Finding the biaxial strain in the (001) plane that gives Ta3CrMo2N6 (C2/m) a target density

At what biaxial strain in the (001) plane does the density of Ta3CrMo2N6 (C2/m) come to 11.92 g/cm³, within 0.02 g/cm³? To find out, we ran PET-OMat-S calculations in UPET at several settings. The calculations can only be carried out at -2.25, -1.5, -0.75 and 0 %, so the answer has to come from among these settings.

A first run at 0 % comes out at 11.81 g/cm³.

Our current value is too low. Physics points the way here: stretching a crystal usually lowers its density. Following that, we moved to −1.5 % and obtained 12.05 g/cm³.

The linear estimate from the last two runs is about −0.69 %. The closest setting we can use is −0.75 %, which yields 11.93 g/cm³.

This meets the tolerance, and the search is finished.